Calculations with SevenNet-0 in SevenNet are used to establish the pressure that gives MgF2 (Pa-3) a volume per atom of 9.916 Å³, to within 0.070 Å³. The available settings are restricted to 0, 5, 10 and 20 GPa.

The first run, at 0 GPa, gives 10.397 Å³. So far the value is too high. It is known that pressure lowers the volume per atom, and the search is therefore moved to 5 GPa, where 9.880 Å³ results. With this result inside the tolerance, the search is complete after two runs.